The question addressed was at which thickness of a film with (10-10) faces the surface energy of AlN (wurtzite) attains 2.215 J/m², within 0.008 J/m². It was answered by PBEsol calculations performed with Quantum ESPRESSO. Runs are available at 5.4, 8.1, 10.8 and 13.5 Å only.

The first run, at 13.5 Å, gave 2.361 J/m². A value above the target was obtained in the first run, which used a setting at one end of the range. The search is therefore continued on the one remaining side, with 8.1 Å. The result is 2.337 J/m². Although the change was in the right direction, it was insufficient. A run at 5.4 Å, further on, yielded 2.210 J/m². The target of 2.215 J/m² is thus met within the tolerance, and the search is ended after three runs.